**Screening crystals of two elements for a target transverse speed of sound**

One by one, 8 crystals of two elements can be calculated with vdW-DF3-opt2 in Quantum ESPRESSO 7.5. The question is which of them has a transverse speed of sound of 1.66 km/s, within 0.10 km/s. From earlier calculations, the volume per atom of each candidate is already known:

| candidate | structure | volume per atom (Å³) |
|---|---|---|
| HgSe | zinc blende | 29.9 |
| Zr3C2 | P-3m1 | 15.5 |
| CuO | rock salt | 9.3 |
| ZnO | rock salt | 9.9 |
| Si5Sn | I-4m2 | 22.5 |
| ZrN | rock salt | 12.0 |
| MgB2 | P6/mmm | 9.5 |
| CdSe | zinc blende | 29.0 |

Among crystals of two elements, a larger volume per atom has mostly gone with a lower transverse speed of sound in earlier results, and the search uses this to pick candidates.

For HgSe, the first candidate, the result is 1.24 km/s.

The value falls short, which calls for a smaller volume per atom. Next comes CdSe, with 29.0 Å³, and it yields 1.60 km/s.

The value lies within the tolerance, which makes this crystal the answer to the search.